The ionisation energy across films that contain gallium and how to locate a target value

The task is to find, among 9 films that contain gallium, one whose ionisation energy is 5.45 eV to within 0.04 eV. Each candidate is calculated in turn with PBEsol+D3(BJ) in VASP. Keep in mind that the structures were not relaxed with the same method: the relaxation was done with PBEsol.

Earlier calculations provide the band gap for all candidates, listed here.

```
candidate               crystal structure                    film  band gap (eV)
AlGaAsN(11-20)                       P3m1                  10.6 Å            0.3
GaAs(110)                     zinc blende                   4.0 Å            1.5
AlGa3In2As6(10-10)                   P31m                  12.3 Å            1.0
GaInBiAs(11-20)                       R3m                  11.0 Å            0.3
AlGaInAs3(10-10)                        –  7 Å, As at the surface            0.9
GaAlAs2(010)                       Pmc2_1                  13.8 Å            1.2
Ga2O3(100)                           C2/m                  17.9 Å            2.2
Al2Ga2In2Sb3As3(10-10)                  –  7 Å, Sb at the surface            0.1
GaBSb2(11-20)                         R3m                   8.0 Å            0.3
```

Earlier results for films that contain gallium show that those with a larger band gap mostly have a higher ionisation energy. We use this to guide the choice.

We begin with Al2Ga2In2Sb3As3(10-10), which gives 4.06 eV. Since we are below the target, we move to a larger band gap. The candidate is GaAlAs2(010) (1.2 eV), and it gives 5.10 eV. A straight line through the last two results puts the target at a band gap of about 1.6 eV. Of the candidates left, GaAs(110) comes nearest, with 1.5 eV, and it gives 5.23 eV. Drawing a straight line through the two latest results, we expect the target at a band gap of about 2.0 eV. We take Ga2O3(100), at 2.2 eV, and obtain 7.07 eV. After four runs, the search ends without a match. The results so far, together with the rule that guided the search, place the wanted crystal at a band gap between 1.5 eV and 2.2 eV, but none of the untried candidates falls in that range. The closest result was that of GaAs(110), at 5.23 eV.